Screening crystals of space group Pm-3m to match a target linear thermal expansion coefficient at 300 K

In this example we had 12 crystals of space group Pm-3m and wanted to find one with a linear thermal expansion coefficient at 300 K of 10.1 ×10⁻⁶/K, within 1.0 ×10⁻⁶/K. We calculated the linear thermal expansion coefficient at 300 K with PBEsol in Quantum ESPRESSO 7.5, one candidate at a time.

Earlier calculations had given us the Debye temperature for each candidate. The table below lists them.

| candidate | elastic Debye temperature (K) |
|---|---|
| TiNb3H8 | 594 |
| Cs3RbBr4 | 118 |
| Sn3PbTe4 | 216 |
| Sc3AlC | 656 |
| Sr3CaSe4 | 280 |
| Sc3TlB | 382 |
| Ba4SeS3 | 242 |
| Li3AgCl4 | 295 |
| Rb4Br3Cl | 145 |
| LaB6 | 804 |
| Sc3InN | 533 |
| Ba3SrS4 | 269 |

We used a trend seen in earlier results for crystals of space group Pm-3m: those with a higher Debye temperature mostly had a smaller linear thermal expansion coefficient at 300 K. This guided which candidate we picked.

The search started with Rb4Br3Cl. The calculation gave 40.1 ×10⁻⁶/K. Too high. We moved to a crystal with a higher Debye temperature and chose TiNb3H8, at 594 K. Its result was 4.4 ×10⁻⁶/K. From a linear estimate through the last two points, the target lay near a Debye temperature of 522 K. The nearest candidate left was Sc3InN, with 533 K. Its result was 8.4 ×10⁻⁶/K. The last value was too low, so we looked for a lower Debye temperature. With 382 K, Sc3TlB fit, and it gave 9.7 ×10⁻⁶/K. Since this matched the target of 10.1 ×10⁻⁶/K closely enough, we had found the crystal we wanted.